For NbW2Mo2 (Fmm2), I want the biaxial strain in the (001) plane that puts the volume per atom at 16.086 Å³, within 0.030 Å³. The runs use PBE in CP2K 2026.2. The available settings are -1.5, -0.75, 0, +0.75 and +1.5 %, and I have no runs between them.

My first run is at 0 % and yields 16.351 Å³. The last result was too high. Since stretching a crystal usually gives it more volume, the target lies toward -0.75 %, and that run gave 16.218 Å³. The last two runs, joined by a straight line, point to about -1.49 %. I take -1.5 % as the nearest setting and obtain 16.083 Å³. This result is within the tolerance, which ends the search after three runs.